Which of 11 crystals that contain barium has a minimum direct gap of 0.776 eV, to within 0.100 eV? We calculate the minimum direct gap for one candidate at a time, using PBEsol in GPAW. For every candidate we already know the mean atomic mass, as shown in the following table.

| candidate | mean atomic mass (u) |
|---|---|
| Ba3MgSn4O12 (Pmm2) | 55 |
| BaSnS2 (P2_1/c) | 80 |
| BaHfMoO6 (F-43m) | 56 |
| Ba3Sn2 (P4_32_12) | 130 |
| BaSrTiSnO6 (I-4) | 49 |
| Ba2YGaS5 (Cmc2_1) | 66 |
| Ba3GeTe4 (Pm-3m) | 124 |
| BaICl (half-Heusler) | 100 |
| BaCdSbF (P4/nmm) | 98 |
| BaHf2PbS6 (P4/mmm) | 89 |
| Ba2SrTi3O9 (Pm) | 43 |

Among crystals that contain barium, a higher mean atomic mass has mostly gone with a smaller minimum direct gap in earlier results, and this helps us decide what to try next.

The search starts with BaSrTiSnO6, for which we obtain 3.109 eV. We are above the target, so we go to BaCdSbF, whose mean atomic mass is higher at 98 u. This gives 0.253 eV. A straight line through the last two results puts the target at a mean atomic mass of about 89 u. Of the crystals left, BaHf2PbS6 comes nearest, with 89 u, and it gives 0.786 eV. This lies within the tolerance, so we have found our crystal after three runs.